The question is which of 11 crystals that contain caesium has a volume per atom of 35.624 Å³, within 0.900 Å³. We calculate the volume per atom one candidate at a time, with PET-OMAD-S in UPET. The table below lists the known mean atomic mass of each candidate.

| candidate | mean atomic mass (u) |
|---|---|
| CsCu2Cl3 (Cmcm) | 61.1 |
| CsK3Pd2Cl8 (Fmmm) | 53.3 |
| Cs2InAgBr3Cl3 (Fmm2) | 83.5 |
| Cs3RbPb4Br12 (Im-3m) | 113.6 |
| CsSb (P2_1/c) | 127.3 |
| CsRbIBr (P4/mmm) | 106.3 |
| Cs2InAgF6 (Fm-3m) | 60.2 |
| Cs2AgBiBr6 (P4/mmm) | 106.2 |
| Cs3AuS (P6_3/mmc) | 125.6 |
| Cs2AgSbI6 (P4/mmm) | 125.7 |
| Cs2AgBiBr6 (Fm-3m) | 106.2 |

Earlier results for crystals that contain caesium show that those with a higher mean atomic mass mostly have a larger volume per atom, and this guides the choice.

For Cs2InAgBr3Cl3, the first candidate, the volume per atom is 30.252 Å³.

We are below the target, so we move to a higher mean atomic mass and take Cs2AgBiBr6 (Fm-3m) (106.2 u). The result is 35.001 Å³.

This is the crystal we were looking for, and the search ends here.